### Search among crystals of space group P6_3/mmc that contain oxygen for a given effective hole mass

Target effective hole mass: 1.2 mₑ, within 0.1 mₑ. Candidates: 10 crystals of space group P6_3/mmc that contain oxygen. Calculated one by one, r2SCAN, GPAW.

Earlier calculations give the minimum direct gap of each candidate. They are listed below.

\begin{tabular}{lr}
\hline
candidate & minimum direct gap (eV) \\
\hline
AlInO3 & 3.4 \\
AlInCd2O5 & 0.7 \\
LiO & 2.8 \\
ScAlCd4O7 & 0.9 \\
Ba3Ta2PbO9 & 3.5 \\
Ba3SrTa2O9 & 4.4 \\
YInCd2O5 & 1.4 \\
GaInO3 & 2.3 \\
LuAlO3 & 4.6 \\
Mg4ScAlO7 & 4.3 \\
\hline
\end{tabular}

For crystals of space group P6_3/mmc that contain oxygen, a larger minimum direct gap mostly goes with a smaller effective hole mass. That is from earlier results. We use it to pick the next candidate. First calculation, Ba3SrTa2O9: 2.5 mₑ. Too high. Next comes LuAlO3, whose minimum direct gap is larger at 4.6 eV. Its result is 1.2 mₑ. That matches the target of 1.2 mₑ. This is the crystal we looked for.